## Matching a desired maximum gap near the Fermi level within a set of germanium-doped crystals

We look for a crystal among 11 germanium-doped crystals whose maximum gap near the Fermi level is 3.19 eV, to within 0.10 eV. Each candidate is calculated in turn with PBEsol, using the unnamed plane-wave code.

Earlier calculations provide the distance to the site's neighbours for every candidate, as summarised below.

| candidate | crystal structure | defect | mean distance to neighbours (Å) |
|---|---|---|---|
| ScAlBi2O6 | R3 | Ge-doped, cell of 30 atoms | 2.19 |
| Ga2AsP | P-4m2 | Ge-doped, cell of 32 atoms | 2.40 |
| Sn2Pb4Te5Se | P3m1 | Ge-doped, cell of 36 atoms | 3.05 |
| VGaC2 | Cm | Ge-doped, cell of 40 atoms | 1.98 |
| YGaO3 | Pnma | Ge-doped, cell of 40 atoms | 2.01 |
| In2S3 | R-3c | Ge-doped, cell of 30 atoms | 2.69 |
| AlPO4 | I-4 | Ge-doped, cell of 30 atoms | 1.93 |
| ZnSe | wurtzite | Ge-doped, cell of 36 atoms | 2.66 |
| LaYAl2O6 | R32 | Ge-doped, cell of 40 atoms | 1.89 |
| LaNbO4 | I4_1/a | Ge-doped, cell of 48 atoms | 1.79 |
| MgCN2 | R-3m | Ge-doped, cell of 64 atoms | 1.75 |

Among germanium-doped crystals, a larger distance to the site's neighbours has mostly gone together with a smaller maximum gap near the Fermi level in earlier results. The search uses this as a guide. Starting with Ge-doped ZnSe, we obtain a maximum gap near the Fermi level of 0.67 eV. To bring the value up, we go to a smaller distance to the site's neighbours. The candidate Ge-doped VGaC2, at 1.98 Å, gives 0.48 eV. Against expectation, the result for Ge-doped VGaC2 is further off. The distance to the site's neighbours is only a rough guide, and the search proceeds. Since the value is too low, the next candidate is Ge-doped LaNbO4, with a smaller distance to the site's neighbours of 1.79 Å. Its result is 4.02 eV. A straight line through the last two results places the target at a distance to the site's neighbours of about 1.83 Å. The closest remaining candidate is Ge-doped LaYAl2O6 (1.89 Å), which gives 4.41 eV. For Ge-doped LaYAl2O6 the value moved the wrong way, which shows that the distance to the site's neighbours is not the only factor. The search continues from here. Since the value is too high, the next candidate is Ge-doped AlPO4, with a larger distance to the site's neighbours of 1.93 Å. Its result is 3.17 eV. This crystal is the one sought, and the search ends with five runs in total.